To find the share of Rb replaced by K at which RbTiPBr2 (P-6m2) has a density of 3.376 g/cm³ (within 0.020 g/cm³), I ran a series of SevenNet-l3i5 calculations in SevenNet. Runs are possible at 0, 33.3, 66.7 and 100 % and at no other settings.

At 0 %, the calculation gives 3.504 g/cm³. Since the starting point was an extreme setting and the result was too high, the search can only move in one direction. The next candidate is 66.7 %, and it yields 3.272 g/cm³. Drawing a straight line through the two most recent points puts the target near 37 %, so the next run is at 33.3 %, the closest setting available, and it yields 3.390 g/cm³. The search ends here, with 3.390 g/cm³ at 33.3 %, after three runs.